Among 11 crystals of space group Pnma, we look for one with an effective electron mass of 0.16 mₑ, within 0.01 mₑ. The effective electron mass is calculated with r2SCAN+D3(BJ) using GPAW, for one candidate after another.

For each candidate, the band gap is known from earlier calculations:

\begin{tabular}{lr}
\hline
candidate & band gap (eV) \\
\hline
BiSeI & 1.849 \\
AsSI & 1.550 \\
In2SeS & 1.075 \\
SbSI & 1.908 \\
SbSBr & 1.967 \\
As2Se3 & 0.887 \\
As2Te3 & 0.331 \\
Sb2S3 & 1.468 \\
HgS & 1.810 \\
AsPO4 & 5.438 \\
BiSI & 2.118 \\
\hline
\end{tabular}

Since earlier results for crystals of space group Pnma show that a larger band gap mostly goes with a larger effective electron mass, we can use the band gap to guide the choice.

1. Our first choice is BiSI, and its effective electron mass turns out to be 0.36 mₑ.
2. Too high. In2SeS, with a smaller band gap of 1.075 eV, comes next. It yields 0.15 mₑ.

This crystal therefore meets the target, and the search stops after two runs.